Here the task was to find, among 12 crystals that contain fluorine, a crystal with a density of 2.4 g/cm³ (tolerance 0.3 g/cm³). We worked through them one by one with PBE calculations in the unnamed code.

For every candidate the mean atomic mass was on hand from the start, listed in the table below.

```
candidate,structure,mean atomic mass (u)
Y3Zr2F,P6/mmm,78.0
ZnPbF,Pmmn,97.2
Al2Cl2F,R-3m,28.8
YF,wurtzite,54.0
TaF,WC type,100.0
Hf2NbF,I4/mmm,117.2
ZrF,P4/nmm,55.1
Sc2B5F,P-6m2,20.4
CaF7,Fm-3m,21.6
SiF2,P4/nmm,22.0
Zn4F3,Im-3m,45.5
Li3F,P-62m,10.0
```

We relied on a trend from earlier results for crystals that contain fluorine: a higher mean atomic mass mostly came with a higher density. Our first calculation was for Y3Zr2F and gave a density of 3.1 g/cm³. The value was too high. Next came YF, a crystal with a lower mean atomic mass (54.0 u), and it gave 4.3 g/cm³. This time the rule of thumb failed. YF took us further from the target, so the mean atomic mass was not all that counted. We kept going. With the result above the target, we chose Al2Cl2F, which had a lower mean atomic mass at 28.8 u, and got 2.5 g/cm³. That matched the target of 2.4 g/cm³, and the search ended after three runs.